Screening single layers that contain selenium for a chosen value of electron affinity

Which of the 9 single layers that contain selenium has an electron affinity of 4.969 eV, within 0.050 eV? We calculate the electron affinity of one candidate after another with LDA in Quantum ESPRESSO 7.5. Before these calculations, the structures were relaxed with r2SCAN, which is not the method used for the values themselves. We begin from the band gaps obtained in earlier calculations, shown for each candidate in the table that follows.

```
candidate      band gap (eV)
InSe                   1.344
MoSeS                  1.499
In2SeS                 1.459
GeSn2Se6               0.307
Hf2Se3S                0.699
Sb2AsPSe8              0.528
Al4GaInTe3Se3          1.775
PtSnSe4                0.739
Mo2TeSe2S              1.365
```

For single layers that contain selenium, earlier results indicate that the band gap and the electron affinity mostly move in opposite directions, with a larger band gap going with a smaller electron affinity. We let this guide the search.

Mo2TeSe2S is calculated first, and its electron affinity is 4.116 eV. The result is too low, so we pick Sb2AsPSe8, which has a smaller band gap of 0.528 eV. Its calculation gives 4.993 eV. This is the crystal we were looking for, so the search ends here after two runs.